The share of Ga replaced by In is varied until the formation energy of AlGa (Pm) lies within 0.01 eV/atom of 0.06 eV/atom. The formation energy is obtained with PBEsol in GPAW 26.7.0. Only the settings 0, 25, 50, 75 and 100 % are available for calculation.

At 75 %, the first run yields 0.11 eV/atom. Too high a value results. A second run at 100 % is made to find the direction and gives 0.13 eV/atom. The last step went the wrong way. The next run is at 50 %, on the other side, and gives 0.10 eV/atom. The direction was right, but the step was short. At 0 %, further on, the result is 0.01 eV/atom. A linear estimate from the last two runs places the target near 28 %. The run at 25 %, the nearest available setting, gives 0.06 eV/atom. This is within the tolerance. The search is complete.